Let's find a crystal among 8 crystals of space group P3m1 that contain lead whose maximum zone-centre phonon frequency without LO shift is 294.6 cm⁻¹, within 20.0 cm⁻¹. We run UPET with PET-MAD-S 1.6 on one candidate at a time.

Each candidate's bulk modulus is already known from earlier calculations, and the table collects them:

| candidate | bulk modulus (GPa) |
|---|---|
| Sn5PbC6 | 120.4 |
| Si3Ge4Pb | 63.4 |
| MgPb2SeS2 | 58.1 |
| Ge5PbC6 | 162.7 |
| CdSnPbTe3 | 41.7 |
| SiPb3 | 37.8 |
| Pb3TeSeS | 46.8 |
| Si5PbC6 | 185.7 |

Earlier results for crystals of space group P3m1 that contain lead show that those with a higher bulk modulus mostly have a higher maximum zone-centre phonon frequency without LO shift, and we use this to guide the choice.

The first candidate is Si3Ge4Pb, which gives 464.0 cm⁻¹. The result exceeds the target. The next choice, SiPb3, has a lower bulk modulus of 37.8 GPa and gives 281.5 cm⁻¹. So this crystal is the one we wanted, and we are done.